## Setting pressure to obtain a target maximum zone-centre phonon frequency without LO shift for Al2Ru (I4/mmm)

At which pressure would the maximum zone-centre phonon frequency without LO shift of Al2Ru (I4/mmm) come to 466.0 cm⁻¹, within 3.0 cm⁻¹? This was determined by PBEsol calculations in VASP. Calculations could be carried out only at 0, 5, 10, 15 and 20 GPa.

A first calculation was made at 0 GPa. The result was 448.8 cm⁻¹. A value that was too low came from the first run, which had used the setting at the end of the range. The search therefore continued with 5 GPa on the only side left, and this run gave 464.4 cm⁻¹. This was within the tolerance of the target, and the search ended after two runs.